We look for the biaxial strain in the (001) plane that brings the volume per atom of ZnH8Br2N4 (C2/m) to 10.17 Å³ (tolerance 0.02 Å³), calculating with r2SCAN in VASP. Runs are only possible at the settings -1, 0, +1 and +2 %.

Starting at +2 %, the result is 10.63 Å³. The value so far is too high. Since stretching a crystal usually gives it more volume, the next setting is 0 %, which gives 10.32 Å³. From a linear estimate the target lies at about -1.0 %. Running at the nearest setting, -1 %, yields 10.17 Å³. This matches the target of 10.17 Å³ within tolerance. The search stops after three runs.